Which of 9 crystals of three elements has a minimum direct gap of 0.4 eV, within 0.1 eV? The minimum direct gap is calculated with PBEsol in GPAW, one candidate at a time. Structural relaxation used a different method, r2SCAN. Each candidate's mean atomic mass is known beforehand, as listed below.

| candidate | mean atomic mass (u) |
|---|---|
| KSn2Br5 (I4/mcm) | 85 |
| BeSiAs2 (I-42d) | 47 |
| Al5InN6 (Cm) | 28 |
| GaAlP2 (I-42d) | 40 |
| TeSO6 (R-3) | 32 |
| Si2N2O (Cmc2_1) | 20 |
| NbGaCl6 (R-3) | 47 |
| TlBiTe2 (R-3m) | 167 |
| CaAl2C2 (P-3m1) | 24 |

Guide for crystals of three elements, from earlier results: a higher mean atomic mass mostly comes with a smaller minimum direct gap. First: BeSiAs2, with a minimum direct gap of 0.9 eV. Above the target. A higher mean atomic mass is tried with KSn2Br5 (85 u), which gives 2.4 eV. KSn2Br5 goes the wrong way despite its mean atomic mass. Other factors count too, and the search continues. With the result too high, TlBiTe2 came next because of its higher mean atomic mass (167 u). It gave 0.3 eV. The match to 0.4 eV identifies this crystal as the one sought. Three runs were made in all.